Aim: among 14 films that contain indium, find one with an ionisation energy of 6.35 eV (tolerance 0.07 eV). Each candidate is calculated in turn with PBE, using VASP.

Previously calculated band gap per candidate:

| candidate | crystal structure | film | band gap (eV) |
|---|---|---|---|
| AlIn4As2P3(11-20) | R3m | 4.2 Å | 1.81 |
| GaIn2As3(11-20) | P3m1 | 8.6 Å | 0.86 |
| GaIn2Sb3(010) | Imm2 | 13.8 Å | 0.24 |
| YSc3Ga2In3N9(010) | – | 7 Å, Ga at the surface | 0.38 |
| Ga2In2AsP3(11-20) | R3m | 8.2 Å | 1.31 |
| InP(110) | zinc blende | 16.8 Å | 0.88 |
| Al2InAs3(11-20) | P3m1 | 6.2 Å | 0.46 |
| NaInF4(11-20) | R-3m | 3.9 Å | 4.78 |
| In4As2PN(010) | Cm | 6.2 Å | 0.63 |
| AlInO3(010) | Cc | 6.1 Å | 2.01 |
| Ga4InP5(100) | Imm2 | 7.9 Å | 1.32 |
| Ga4In2SbAsP4(100) | – | 8 Å, Sb at the surface | 1.15 |
| Ga2InN3(010) | Imm2 | 5.0 Å | 1.02 |
| In2O3(0001) | – | 10 Å, In at the surface | 1.36 |

For films that contain indium, a larger band gap has mostly gone with a higher ionisation energy in earlier results. This guides the choice here.

For GaIn2Sb3(010), taken first, the calculated ionisation energy is 4.43 eV. That is below the target. Moved to a larger band gap with AlInO3(010), at 2.01 eV. Result: 6.40 eV. Match found: this is the crystal that was looked for. Search closed.